We want to know the biaxial strain in the (0001) plane at which GaInS2 (P-6m2) has a maximum zone-centre phonon frequency without LO shift of 328 cm⁻¹, to within 3 cm⁻¹. The runs below were done with r2SCAN+rVV10 in VASP. Results can be looked up for the settings 0, +1.5, +3 and +4.5 %, but not for any intermediate setting.

The search begins with a run at +4.5 %. The result is 311 cm⁻¹.

The first run was made at an extreme setting, and the result was below the target. Only one side of the range is left to try. With +1.5 % the value is 334 cm⁻¹.

The target lies between the results at +1.5 % and +4.5 %, so the next run is at +3 %, between the two. It gives 321 cm⁻¹.

For the settings available, 328 cm⁻¹ cannot be hit. It lies between the results of the neighbouring settings +1.5 % and +3 %, and neither is within the tolerance. The nearest result is 334 cm⁻¹, from +1.5 %. Drawing a straight line between the two gives about +2.2 % for the target.

The runs described so far are summarised below, in the order in which they were made.

```json
[
  {"strain (%)": 4.5, "max. phonon at Γ, no LO shift (cm⁻¹)": 311},
  {"strain (%)": 1.5, "max. phonon at Γ, no LO shift (cm⁻¹)": 334},
  {"strain (%)": 3, "max. phonon at Γ, no LO shift (cm⁻¹)": 321}
]
```